**Search over the strain along [0001] under uniaxial stress for a target band gap in Sc2AlBiO6 (R3)**

The target is a band gap of 2.570 eV ± 0.008 eV for Sc2AlBiO6 (R3). The strain along [0001] under uniaxial stress is varied and each setting is evaluated with PBEsol in GPAW. Calculations are available only at the following settings: -2, -1, 0, +1 and +2 %.

The first run, at -2 %, gives 2.398 eV. With the first result, obtained at the end of the range, lying below the target, the remaining candidates all lie on one side. 0 % follows and yields 2.483 eV.

The linear estimate is +2.0 %. The nearest setting, +2 %, is calculated next and gives 2.566 eV. As this is within tolerance of the target value, no further runs are needed.